The target is a volume per atom of 8.57 Å³ for Li8VO6 (R-3), within 0.01 Å³. We calculate with CHGNet 0.3.0 in the chgnet package to locate the biaxial strain in the (0001) plane that gives it. Runs are available at 0, +0.75, +1.5 and +2.25 % and at no other setting.

We start at 0 % and obtain 8.49 Å³. With the value too low, the study turns to the side that the physics favours, because stretching a crystal usually gives it more volume. It runs +0.75 % and obtains 8.56 Å³. With this the search reaches 8.57 Å³ within the tolerance and stops.